The question is at which biaxial strain in the (001) plane the minimum direct gap of Si3GeO8 (C2) reaches 5.462 eV, to within 0.005 eV. Calculations with VASP 6.6.1 at the SCAN level are used to answer it. Calculations are, however, available only at -2.4, -1.2, 0, +1.2 and +2.4 %, so the answer must be drawn from these settings alone.

We begin at 0 %, which gives 5.421 eV. To learn how the value responds, a second calculation is carried out at +1.2 %, the first having come out too low. It yields 5.393 eV. A linear estimate from the last two points places the target near -1.8 %, so the next run is at -1.2 %, the closest setting available. It gives 5.445 eV. Drawing a straight line through the two most recent results, one expects the target at roughly -2.0 %. At -2.4 %, the nearest available setting, the value is 5.462 eV. As this is within the tolerance of the target, the search is complete, having required four runs in all.